# Which biaxial strain in the (010) plane brings the density of Na5H7Se4O18 (P-1) to a set value?

We look for the biaxial strain in the (010) plane that brings the density of Na5H7Se4O18 (P-1) to 2.955 g/cm³, with a tolerance of 0.009 g/cm³. Each run uses PBEsol in VASP. You can run the calculation only at -1.2, 0, +1.2 and +2.4 %.

A first calculation at 0 % gives 2.980 g/cm³. The current value is too high. From physics we know that stretching a crystal usually lowers its density, so +1.2 % is the sensible next choice. It yields 2.935 g/cm³. No setting reaches the target of 2.955 g/cm³. The neighbouring settings 0 % and +1.2 % give results on either side of it, but neither lies within the tolerance. The closer one is +1.2 %, with 2.935 g/cm³. A straight line between the two results crosses the target at about +0.7 %.